Which of 11 crystals of two elements has a heat capacity at 300 K of 23.0 J/(K·mol of atoms), within 0.2 J/(K·mol of atoms)? I calculate the heat capacity at 300 K with PBEsol in VASP, one candidate at a time.

From earlier calculations I already know the mean nearest-neighbour distance of each candidate:

```json
[
  {"candidate": "AlP (wurtzite)", "mean nearest-neighbour distance (Å)": 2.367},
  {"candidate": "PdGe2 (fluorite)", "mean nearest-neighbour distance (Å)": 2.591},
  {"candidate": "LiCu3 (Cu3Au type)", "mean nearest-neighbour distance (Å)": 2.530},
  {"candidate": "CaZn5 (P6/mmm)", "mean nearest-neighbour distance (Å)": 2.657},
  {"candidate": "VW (CsCl type)", "mean nearest-neighbour distance (Å)": 2.641},
  {"candidate": "BaS (rock salt)", "mean nearest-neighbour distance (Å)": 3.165},
  {"candidate": "AlPt3 (I4/mcm)", "mean nearest-neighbour distance (Å)": 2.618},
  {"candidate": "RhO2 (rutile)", "mean nearest-neighbour distance (Å)": 1.939},
  {"candidate": "Al3Pt2 (P-3m1)", "mean nearest-neighbour distance (Å)": 2.512},
  {"candidate": "Al4Cu (I4/mmm)", "mean nearest-neighbour distance (Å)": 2.684},
  {"candidate": "YAs (rock salt)", "mean nearest-neighbour distance (Å)": 2.876}
]
```

Earlier results on crystals of two elements link a larger mean nearest-neighbour distance to a higher heat capacity at 300 K in most cases, and I rely on that when picking candidates.

I begin the search with YAs and obtain a heat capacity at 300 K of 24.2 J/(K·mol of atoms). That is too high, so I turn to a crystal with a smaller mean nearest-neighbour distance: Al4Cu, whose mean nearest-neighbour distance is 2.684 Å. It gives 23.8 J/(K·mol of atoms). Fitting a straight line through the two latest results, I estimate a mean nearest-neighbour distance of about 2.300 Å. No remaining crystal is closer than AlP, with 2.367 Å, which gives 20.7 J/(K·mol of atoms). From the last two results, a straight line suggests a mean nearest-neighbour distance near 2.602 Å. I take PdGe2, the nearest of those left at 2.591 Å, and obtain 24.8 J/(K·mol of atoms). The linear estimate from the last two results is a mean nearest-neighbour distance of about 2.493 Å. Among the remaining crystals, Al3Pt2 with 2.512 Å is nearest, and its result is 23.0 J/(K·mol of atoms). So this is the crystal the search was after, and I stop here.